Goal: find the biaxial strain in the (0001) plane at which AlN (wurtzite) has an electronic permittivity of 4.62 within 0.01, using PBEsol calculations in Quantum ESPRESSO 7.5. All crystal structures had been relaxed with r2SCAN before these calculations. Runs are possible only at 0, +1, +2 and +3 %.

With 0 % as the starting point, the value is 4.57.

A first run at the outermost setting fell short, giving a value that was too low. Settings on the opposite side are all that remain. At +2 %, the result is 4.62.

The target of 4.62 is met within the tolerance, and the search is complete after two runs.